Of 11 crystals of space group I4/mcm, one is sought whose density of states near the Fermi level comes to 1.078 states/eV per atom, within 0.030 states/eV per atom. Each candidate is calculated in turn with LDA in GPAW. The volume per atom of each candidate is known from earlier calculations and is listed below.

| candidate | volume per atom (Å³) |
|---|---|
| InTlSe2 | 25.79 |
| Hf2Si | 17.77 |
| Hf2Ga | 18.66 |
| MnSi2 | 12.03 |
| Cd2Au | 19.54 |
| Na2Au | 23.24 |
| Hf2Ni | 16.70 |
| W2B | 11.88 |
| Re2B | 11.17 |
| Co2B | 8.17 |
| InAu2 | 19.84 |

Among crystals of space group I4/mcm, a larger volume per atom has mostly gone with a lower density of states near the Fermi level in earlier results, and the search uses this as a guide.

First comes InAu2. Its density of states near the Fermi level is 0.265 states/eV per atom.

The value is too low. With a smaller volume per atom of 8.17 Å³, Co2B is next and gives 1.086 states/eV per atom.

This is the crystal that was looked for, and the search stops here.